We look for a crystal among 11 crystals of space group Cmmm whose volume per atom is 16.85 Å³, to within 0.20 Å³. Each candidate is calculated in turn with MACE-MPA-0, using MACE. Known values of the mean atomic mass for the candidates are collected in this table.

```
candidate	mean atomic mass (u)
MnFeNiPt	91.14
LiZr2InNi	72.58
RuPbO4	62.04
HfNb3O8	48.77
Co2IrRuSi8	52.99
W5Mo	169.19
NaLiNb2O6	31.17
Ba3Ti2SnO9	51.36
NbMo	94.43
TiRuO4	35.49
HfSnO4	60.20
```

Among crystals of space group Cmmm, a higher mean atomic mass has mostly gone together with a larger volume per atom in earlier results. The search uses this as a guide.

The search begins with RuPbO4. Its calculated volume per atom is 13.16 Å³.

The result lies below the target. We therefore move to a higher mean atomic mass and calculate NbMo (94.43 u), which yields 16.79 Å³.

Since this is within the tolerance of the target, no further crystals need to be examined.